Our goal is a uniaxial stress of 1.13 GPa for ZnS (zinc blende), within 0.20 GPa, and the setting we can change is the strain along [111] under uniaxial stress. We find it by running PET-MAD-S 1.6 calculations in UPET 0.3.1. The settings available to us are limited to -2, -1, +1 and +2 %, so the search has to stay within these values.

The search starts at -1 %, where the result is -1.19 GPa. Let us use what we know from physics. The current value is too low, and more stretching needs more tensile stress. That points us toward +2 %, and the calculation gives 2.32 GPa. If we draw a straight line through the last two results, it meets the target at roughly +1.0 %. We take the closest available setting, +1 %, and get 1.16 GPa. That result lies within the tolerance, and we can stop here. The search took three runs.